The aim is to locate the thickness of a film with (100) faces for which the minimum direct gap of RbLiSe (P4/nmm) comes to 2.738 eV within 0.010 eV, using SCAN in VASP. These calculations start from structures that had already been relaxed with PBEsol. Only 6.8, 11.4, 16 and 20.5 Å are available as settings for the runs.

A first calculation at 20.5 Å comes out at 2.782 eV.
The first run used the setting at the very end of the range, and its result was too high, so the search continued with the settings on the only side left, beginning with 16 Å. It gave 2.740 eV.
That meets the target within the tolerance, so we can stop here.